This section records a search for the biaxial strain in the (001) plane at which the band gap of Si2N2O (Cmc2_1) equals 5.345 eV to within 0.020 eV. All runs used LDA in Quantum ESPRESSO. The answer has to come from runs at -3, -2, -1 and 0 %, as I cannot run at any other setting.

I started at 0 %, which gives 5.006 eV.
At the extreme setting used first, the result was too low. I therefore turned to the remaining side and ran -1 %, which gives 5.169 eV.
Taking the last two runs and joining them by a straight line gives about -2.1 % for the target. Running -2 %, the closest available, gives 5.353 eV.
The result meets the target of 5.345 eV within the tolerance, so the search ends after three runs.